We want to find the biaxial strain in the (001) plane at which ZnTe (zinc blende) has a density of 5.72 g/cm³, with a tolerance of 0.01 g/cm³. To do this, we run Stillinger-Weber calculations in LAMMPS at several settings. The calculations can only be run at the following settings: -1.5, 0, +1.5 and +3 %.

We begin at 0 % and obtain 5.64 g/cm³.

The result so far is too low. Since stretching a crystal usually lowers its density, the next setting should lie on the side that corrects this, so we ran −1.5 %, which gave 5.72 g/cm³.

The value is within the tolerance, which completes the search after two runs.